# Finding the biaxial strain in the (0001) plane that gives SiO2 (P3_221) a specified minimum direct gap

The task is to find the biaxial strain in the (0001) plane at which the minimum direct gap of SiO2 (P3_221) reaches 7.88 eV, within 0.01 eV. This is answered by calculations with HSE06@PBE in GPAW. Before these calculations, the structures were relaxed with PBEsol. Only the settings -1, 0, +1 and +2 % are available for the runs.

A first run is made at 0 %. It gives 7.97 eV. The result lies above the target, and one run alone does not indicate the direction of change. A second run at +2 % gives 7.88 eV. The target is thus met within the tolerance, and the search concludes after two runs.